Among 10 films with (10-10) faces, we look for one whose surface energy is 2.479 J/m², allowing 0.040 J/m². Each candidate's surface energy is calculated in turn using MACE-MPA-0+D3(BJ) in MACE.

Each candidate has already had its mean nearest-neighbour distance calculated, and these earlier results are summarised below.

```
candidate          crystal structure    film  mean nearest-neighbour distance (Å)
SiSnC2(10-10)                 P6_3mc  14.5 Å                                1.941
AlN(10-10)                  wurtzite  16.2 Å                                1.862
AlIn5N6(10-10)                  P31m  15.6 Å                                2.043
GaSb(10-10)                 wurtzite   3.8 Å                                2.651
YAuO2(10-10)                P6_3/mmc   9.2 Å                                2.083
In6SbAs2P3(10-10)               P31m  12.8 Å                                2.577
AlInO3(10-10)               P6_3/mmc  11.3 Å                                1.920
Sc2GaInO6(10-10)               P-3m1  11.7 Å                                2.033
CsICl2(10-10)                   R-3m   5.4 Å                                2.807
ScInO3(10-10)               P6_3/mmc  12.0 Å                                2.075
```

Since earlier results for films with (10-10) faces show that a larger mean nearest-neighbour distance mostly comes with a lower surface energy, we choose the next candidate with this in mind. The first candidate is CsICl2(10-10), whose surface energy comes out at 0.183 J/m². As this falls short, the next choice is AlN(10-10), whose mean nearest-neighbour distance of 1.862 Å is smaller, and its result is 2.487 J/m². We have therefore found the crystal in question and can stop here.